At which thickness of a film with (11-20) faces does the minimum direct gap of ZnCdSe2 (P3m1) come to 1.714 eV, within 0.030 eV? We answer this with PBEsol+D3(BJ) calculations in GPAW. Structures come from an earlier relaxation with r2SCAN. Only the settings 6.2, 8.2, 10.3 and 12.4 Å are available for runs.

The first result, at 6.2 Å, is 1.890 eV.

Since the first run, at an extreme setting, came out too high, settings on only one side are left. Next: 10.3 Å, giving 1.504 eV.

The target is bracketed by 6.2 Å and 10.3 Å. At 8.2 Å, between them, the result is 1.716 eV.

The result meets the target of 1.714 eV within tolerance, and the search is complete.